To find the pressure that brings the band gap of InAlN2 (P-4m2) to 2.20 eV within 0.01 eV, a series of G0W0@PBE calculations was run in VASP 6.6.1. The calculations start from structures that had been relaxed with PBEsol. Calculations are, however, available only at 0, 1.5, 3 and 6 GPa, so the answer must be drawn from these settings alone.

The calculation at 0 GPa returns 2.09 eV. At the extreme setting tried first, the value came out too low. This leaves only the settings on one side of it, and of these 3 GPa is the next to be tried, yielding 2.20 eV. The result lies within the tolerance, so no further runs are needed.